Strain along [1-100] under uniaxial stress needed for a chosen minimum direct gap in ZrHfS4 (P-3m1)

Goal: find the strain along [1-100] under uniaxial stress that gives ZrHfS4 (P-3m1) a minimum direct gap of 2.404 eV, to within 0.005 eV. Each run is a G0W0@PBE calculation in ABINIT 10.8.3. All crystal structures had been relaxed with PBE+D3(BJ) before these calculations. Calculations exist for -2.4, -1.6, -0.8 and 0 % and for no other settings.

Starting at -1.6 % yields 2.343 eV.

That is too low. We need a second point to see the trend and choose 0 %. The result is 2.401 eV.

The value is close enough. The search ends after two runs.